**Finding the biaxial strain in the (10-10) plane that gives LiNbO2 (P6_3/mmc) a chosen strain normal to the plane**

At what biaxial strain in the (10-10) plane does the strain normal to the plane of LiNbO2 (P6_3/mmc) come to -0.7 %, give or take 0.1 %? This search answers the question with PBEsol calculations run in the unnamed code. Runs are available at -2, -1, +1 and +2 % and at no other settings.

We begin at -1 % and obtain 0.4 %. The value obtained so far is too high. Since a crystal that is stretched in a plane usually gets thinner across it, the next run uses +2 %, which gives -0.7 %. The result is close enough to the target of -0.7 %, and no further runs are needed.